## Setting the lattice parameter a of Mg2Si (antifluorite) by pressure

The goal is the pressure at which Mg2Si (antifluorite) has a lattice parameter a of 6.1815 Å, to within 0.0090 Å. Each run uses LDA in GPAW 26.7.0. The choice of setting is limited to 0, 1.5, 3 and 4.5 GPa.

At 4.5 GPa, the result is 6.1230 Å. The value so far is too low. Since pressure usually shortens the lattice parameters, the next setting is 1.5 GPa. It gives 6.2099 Å. Assuming a straight line through the last two runs, the target falls at about 2.5 GPa. The nearest setting, 3 GPa, gives 6.1646 Å. No setting meets the target of 6.1815 Å. The neighbouring settings 1.5 GPa and 3 GPa bracket it, but neither result is within the tolerance. The closer one is 3 GPa, with 6.1646 Å. A straight line between the two results reaches 6.1815 Å at about 2.4 GPa.

The runs, in the order they were carried out, are collected here.

| pressure (GPa) | a (Å) |
|---|---|
| 4.5 | 6.1230 |
| 1.5 | 6.2099 |
| 3 | 6.1646 |